# Finding the pressure that gives ReWO6 (P4/mmm) a target density

Search for ReWO6 (P4/mmm): at what pressure is the density equal to 7.19 g/cm³, within 0.01 g/cm³? Each run is a PBE calculation in VASP 6.6.1. Runs are available only at 0, 2.5, 5, 7.5 and 10 GPa.

At 0 GPa, the first run gives 6.97 g/cm³. The value is too low, and pressure raises the density. So 2.5 GPa comes next. It gives 7.05 g/cm³.

A straight line through the last two runs reaches the target at about 6.9 GPa. The nearest setting available is 7.5 GPa. It gives 7.18 g/cm³. That is close enough to 7.19 g/cm³. Search done after three runs.

Runs, in the order made:

```
pressure (GPa)  density (g/cm³)
0                          6.97
2.5                        7.05
7.5                        7.18
```